**Matching a set volume per atom: survey of crystals of space group R3m**

The task is to find which of 9 crystals of space group R3m has a volume per atom of 30.0 Å³, to within 0.9 Å³. The volume per atom is calculated for one candidate at a time with PW91 in SIESTA 5.4.2.

The following table gives the known mean atomic mass for every candidate.

| candidate | mean atomic mass (u) |
|---|---|
| BaTiO3 | 46.64 |
| SiC | 20.05 |
| Cd4HgSe5 | 104.51 |
| NaNbO3 | 32.78 |
| Hg2SeS | 128.05 |
| TiWCN | 64.43 |
| HgCdTe2 | 142.05 |
| Ni3PtPb4 | 149.99 |
| CdHgTeSe | 129.89 |

For crystals of space group R3m, previous results indicate that the volume per atom is mostly larger where the mean atomic mass is higher. The choice of the next candidate follows this trend. SiC was calculated first and gives 10.7 Å³. Next comes Cd4HgSe5, chosen for its higher mean atomic mass of 104.51 u because the last result was too low, and it yields 30.0 Å³. This is the crystal sought, and the search ends after two runs.